The question addressed is which biaxial strain in the (111) plane gives GaAl3As4 (P-43m) a density of 4.14 g/cm³ to within 0.01 g/cm³. The answer comes from a series of PBE+D3(BJ) calculations in Quantum ESPRESSO. No runs can be made between the listed settings, which are -2.25, -1.5, -0.75 and 0 %.

Starting at -1.5 %, the workflow obtains 4.19 g/cm³. The latest result is too high. The next setting is taken from the side indicated by the fact that stretching a crystal usually lowers its density, so the search proceeds to 0 %, where the value is 4.10 g/cm³.

A linear estimate based on the last two runs gives about -0.67 %, and the run at the nearest available setting, -0.75 %, results in 4.14 g/cm³. This meets the target within the allowed tolerance, and the search ends with three runs in total.